### Finding a crystal with the right maximum zone-centre phonon frequency without LO shift among crystals of four elements

Among 12 crystals of four elements, we are looking for one with a maximum zone-centre phonon frequency without LO shift of 190 cm⁻¹, within 20 cm⁻¹. We compute the maximum zone-centre phonon frequency without LO shift for one crystal after another, using PBE in VASP.

Here is the bulk modulus for each candidate, known from earlier calculations:

```
candidate,structure,bulk modulus (GPa)
Ba2CaMoO6,I4/m,110.02
ZrHfGeO6,P3m1,224.13
Mg2ZnCdO4,P4mm,125.92
ScAlCu2O4,C2/m,146.55
Sr2TiPbO6,P4/mmm,133.15
LaTi2TaO8,I-4m2,169.25
SrTiAl2O6,P4/mmm,183.86
Zn2CdHgS4,P3m1,58.43
Mg2Hg2SeS3,P3m1,50.06
YScGaN3,P3m1,180.34
K2Sn2SbAs,P3m1,22.48
InCu2BiO4,P2/m,105.93
```

To choose the next candidate, we lean on earlier results for crystals of four elements, which show that those with a higher bulk modulus mostly have a higher maximum zone-centre phonon frequency without LO shift. We begin with InCu2BiO4. The calculation gives 607 cm⁻¹. The result exceeds the target, so a lower bulk modulus is needed. Mg2Hg2SeS3 has 50.06 GPa and gives 345 cm⁻¹. Too high. K2Sn2SbAs, whose bulk modulus is 22.48 GPa, is lower in bulk modulus and gives 191 cm⁻¹. That settles it: this is the crystal we were looking for, found after three runs.